Finding the pressure that gives Ni2AsI (R3m) the wanted density

The aim of this search is the pressure that brings the density of Ni2AsI (R3m) to 6.70 g/cm³ within 0.01 g/cm³. All runs use rev-vdW-DF2 in VASP 6.6.1. I can only run calculations at the following settings: 0, 0.5, 1 and 1.5 GPa.

I started at 1 GPa, which gives 6.78 g/cm³.

The value so far was too high. Since pressure raises the density, I moved to 0 GPa, on the side this points to, and obtained 6.62 g/cm³.

Fitting a line to the last two runs puts the target at about 0.50 GPa, so I went to 0.5 GPa as the nearest setting. It gives 6.70 g/cm³.

This meets the target: at 0.5 GPa the result is 6.70 g/cm³, after three runs in total.